## Search among point defects in crystals that contain sulfur for a crystal with a given change in volume per atom

Calculations with MACE-MPA-0+D3(BJ) in MACE were run on one candidate at a time to find which of 15 point defects in crystals that contain sulfur had a change in volume per atom of −1.933 %, within 0.200 %. Earlier calculations had already given distance to the site's neighbours for every candidate. These values are listed below.

```
candidate     crystal structure                                                                defect  mean distance to neighbours (Å)
InSbS                      C2/m                                            Se-doped, cell of 36 atoms                           2.6942
MoTeS                      P3m1                                             P-doped, cell of 36 atoms                           2.4351
Mg3Zn3Se4S2               P-4m2                                                              16.7% Fe                           2.3922
WMoSeS3                    P3m1                                             N-doped, cell of 24 atoms                           2.0257
W2Mo2Se5S3                 P3m1                                            Cr-doped, cell of 36 atoms                           2.3856
ZrHfSeS3                   P3m1                                             P-doped, cell of 36 atoms                           2.5452
WS2                    P6_3/mmc  As-doped, +2.4% biaxial strain in the (0001) plane, cell of 24 atoms                           2.5507
W4TeS7                     P3m1                                                              8.33% Bi                           2.7095
Mg2Zn2SiGeS8               C2/m                                            Sb-doped, cell of 56 atoms                           2.5998
Al8Se7S                    P3m1                                            As-doped, cell of 64 atoms                           2.3862
BaYCuS3                    Cmcm                                            Zn-doped, cell of 36 atoms                           2.3536
Zn6SeS5                    P3m1                                            Al-doped, cell of 36 atoms                           2.2790
CuBS2                     I-42d                                             I-doped, cell of 32 atoms                           2.3956
Al4Te2SeS                  P3m1                                            Zn-doped, cell of 32 atoms                           2.5108
WSeS                     P6_3mc                                            Br-doped, cell of 24 atoms                           2.5887
```

Among point defects in crystals that contain sulfur, a larger distance to the site's neighbours had mostly gone with a larger change in volume per atom in earlier results, and the choice was guided by this.

Starting with Se-doped InSbS, the result was 0.339 %.

Being too high, the value called for a crystal with a smaller distance to the site's neighbours. P-doped MoTeS, at 2.4351 Å, was chosen and gave −1.883 %.

This crystal was within the tolerance of the target, and the search ended after two runs.